Finding the biaxial strain in the (0001) plane that gives ZnS (P6_3mc) a wanted mean nearest-neighbour distance

The task in this entry is to find the biaxial strain in the (0001) plane at which the mean nearest-neighbour distance of ZnS (P6_3mc) comes to 2.334 Å, with a tolerance of 0.001 Å. I use PET-MAD-S 1.6 in UPET. Calculations can be done at -0.8, 0, +0.8 and +1.6 % and at no other settings.

The run at +0.8 % comes first and gives 2.337 Å.
I next try 0 %, because the current value is too high and stretching a crystal usually moves its atoms apart. The run gives 2.334 Å.
This meets the target of 2.334 Å within the tolerance, so no further run is needed.